The aim is to find the pressure at which the density of Ni3Cu3Sn2 (R-3m) reaches 10.260 g/cm³, within 0.050 g/cm³. Calculations with PET-OMat-S in UPET are used to answer this. Calculations are available only at 0, 5, 10 and 20 GPa, so the question can be answered only for these settings.

For the first run, at 10 GPa, the value obtained is 9.800 g/cm³.

As the result is too low and pressure raises the density, the search moves to 20 GPa. That run gives 10.278 g/cm³. The result is close enough to the target value of 10.260 g/cm³, so the search ends after two runs.